We seek the pressure at which ZrSiC2 (R3m) attains a volume per atom of 12.75 Å³ to within 0.06 Å³, determining it through PBEsol calculations in GPAW. It should be kept in mind that the available settings are limited to 0, 5, 10 and 20 GPa.

At 0 GPa, the initial calculation yields 13.14 Å³. The result so far was too high, and since pressure lowers the volume per atom, the next run used 10 GPa, which gave 12.44 Å³. A straight line through the last two runs reaches the target at about 5.6 GPa, and the nearest available setting, 5 GPa, gives 12.77 Å³. This value is within the tolerance of the target, so no further runs were needed, and the search was complete after three runs.